The aim is to find, among 10 crystals that contain boron, one with an elastic constant C13 of 90.0 GPa to within 4.0 GPa. I compute the elastic constant C13 for one candidate at a time using PET-OMat-S in UPET.

The table gives the formation energy of every candidate, as obtained in earlier calculations.

| candidate | structure | formation energy (eV/atom) |
|---|---|---|
| Fe5SnB2 | I4/mcm | -0.09 |
| Cr6SiSnB | P-6 | -0.01 |
| GaB3SbAs3 | R3m | 0.20 |
| Zr6SiSnB | P-6 | -0.54 |
| VSnBC | P3m1 | 0.25 |
| GaBSbP3 | P3m1 | 0.09 |
| GaBPN | P3m1 | -0.42 |
| Zr2CrB2 | P4/mbm | -0.50 |
| Al2Ga3BN6 | P3m1 | -0.81 |
| Nb2BP | P6_3/mmc | -0.80 |

For crystals that contain boron, earlier results indicate that the elastic constant C13 is mostly lower where the formation energy is higher. This guides my choice. For the first candidate, GaBSbP3, the calculation gives 17.1 GPa. Since the value is too low, the next candidate should have a lower formation energy. I take Zr6SiSnB (-0.54 eV/atom), which yields 90.4 GPa. The value agrees with 90.0 GPa within the tolerance, so this crystal is the answer to the search.